The question here is at which pressure the minimum direct gap of Al3Ga5As8 (Cm) reaches 1.281 eV, within 0.010 eV. We'll answer it with r2SCAN calculations in VASP. Keep in mind that the choices are 0, 2, 4 and 8 GPa. We can't do a run at any other setting.

Our first run is at 2 GPa, and it comes out at 1.385 eV. That's too high, and from one run we can't tell which way to go, so we try 0 GPa. It gives 1.281 eV. That lands inside the tolerance around the target of 1.281 eV, so we stop.